At which share of Zn replaced by Mg does the bulk modulus of Zn4TeS3 (Amm2) reach 49.12 GPa, within 0.60 GPa? Calculations with PBE in VASP can answer this. Runs were possible at a fixed set of settings only. These were 25, 50, 75 and 100 %.

The first run is at 100 %. It gives 47.99 GPa. The search began at an extreme setting. The result came out too low. Only settings on one side can raise it, so 75 % is next. The new value is 51.21 GPa. No setting hits the target. 75 % and 100 % sit next to each other, and their results bracket 49.12 GPa. Both miss by more than the tolerance allows. 100 % comes closest, at 47.99 GPa. Drawing a straight line between them puts the target near 91 %.